## Finding the pressure that gives LaS (rock salt) the wanted mean nearest-neighbour distance

For LaS (rock salt), the pressure is varied until the mean nearest-neighbour distance is 2.895 Å within 0.001 Å. Each run is a PET-OMAD-S calculation in UPET. Calculations are available at 0, 0.5, 1 and 1.5 GPa and at no other settings.

Starting at 0 GPa: 2.912 Å. Next run: 1 GPa, chosen because the value is too high and pressure usually brings the atoms closer together. It gives 2.902 Å.

The last two runs give a linear estimate of about 1.70 GPa. Nearest available: 1.5 GPa, with 2.895 Å. Close enough to 2.895 Å, and the search stops here.